Screening of crystals of four elements for longitudinal speed of sound

This memo describes a search among 14 crystals of four elements for one with a longitudinal speed of sound of 5.2 km/s, within 0.2 km/s. Candidates are calculated one by one with PET-OMAD-S in UPET 0.3.1.

The following table summarises the volume per atom of the candidates, taken from earlier calculations.

```
candidate            volume per atom (Å³)
Zr3TiNi4Sn4 (P-43m)                 18.23
Zr3HfC3N (R3m)                      12.37
ZrHfCN (Pm)                         12.05
ScZrBC2 (Cmcm)                      11.53
CdSnBiAs (R3m)                      32.22
Hf5TaCN5 (P3m1)                     11.36
Al3Ga2B3N8 (Pm)                      8.84
ZrTa3Al2C2 (P3m1)                   14.74
Sc2Al3GaN6 (P-1)                     9.55
SrZrAl2Ge2 (Imm2)                   20.68
Hf2Ti3VN6 (Cm)                       9.96
YSc2In2N5 (Amm2)                    12.42
AlGaCdS4 (I-4)                      22.10
Sc3AlGaN5 (Cm)                      10.29
```

Previous results for crystals of four elements suggest that a larger volume per atom is mostly accompanied by a lower longitudinal speed of sound. The next candidate is chosen on this basis.

The first candidate is Sc2Al3GaN6, whose longitudinal speed of sound comes out as 9.6 km/s. To lower the result, the next crystal has a larger volume per atom: SrZrAl2Ge2, at 20.68 Å³. Its calculation gives 4.8 km/s. Using a linear estimate from the last two results, the target corresponds to a volume per atom of about 19.75 Å³. Zr3TiNi4Sn4 is closest with 18.23 Å³, and its calculation yields 5.3 km/s. The crystal sought has thus been found after three runs.